The aim is to find the biaxial strain in the (010) plane that brings the density of LuGaAsP (Pmm2) to 5.53 g/cm³, with a tolerance of 0.01 g/cm³. Runs were done with PET-OMat-S in UPET. It should be kept in mind that calculations are possible at -1.6, -0.8, 0, +0.8 and +1.6 % and at no other settings.

Starting at 0 %, the result is 5.47 g/cm³.
The value so far is too low. Since stretching a crystal usually lowers its density, the next run uses −0.8 %, which gives 5.52 g/cm³.
This falls within the tolerance, so the search is complete after two runs.